The question was at which share of Hf replaced by Zr the mean nearest-neighbour distance of Y2Hf2O7 (Fd-3m) would reach 2.158 Å, within 0.001 Å, and we answered it with SevenNet-l3i5 calculations in SevenNet. Only the settings 0, 25, 50, 75 and 100 % are admissible for the calculations.

To begin with we ran at 25 %, and the result was 2.133 Å. That was too low, and from one run we could not tell which way to move, so we ran a second one at 75 %. It gave 2.147 Å.

The direction was right but the step was too short. The next run, further on at 100 %, gave 2.158 Å. That fell inside the tolerance, and we were done after three runs.

All of the runs from above are collected in the table below, first to last.

| share replaced (%) | mean nearest-neighbour distance (Å) |
|---|---|
| 25 | 2.133 |
| 75 | 2.147 |
| 100 | 2.158 |